At what biaxial strain in the (001) plane does the strain normal to the plane of CdCu2SnO4 (C2/m) reach −0.69 %, within 0.10 %? This is determined by calculations with MACE-MPA-0 in MACE. Only the settings -1.5, -0.75, +0.75 and +1.5 % are available for runs.

The search begins at −1.5 %, with a result of 1.44 %. It is known that a crystal that is stretched in a plane usually gets thinner across it. With the current value too high, this points to −0.75 % as the next setting, which gives 0.72 %.

Drawing a straight line through the last two results places the target at about +0.72 %. The run is made at +0.75 %, the nearest setting, and gives −0.73 %. The target is reached at +0.75 %, where the value is −0.73 %.

The runs described above are tabulated here in chronological order.

| strain (%) | normal strain (%) |
|---|---|
| −1.5 | 1.44 |
| −0.75 | 0.72 |
| 0.75 | −0.73 |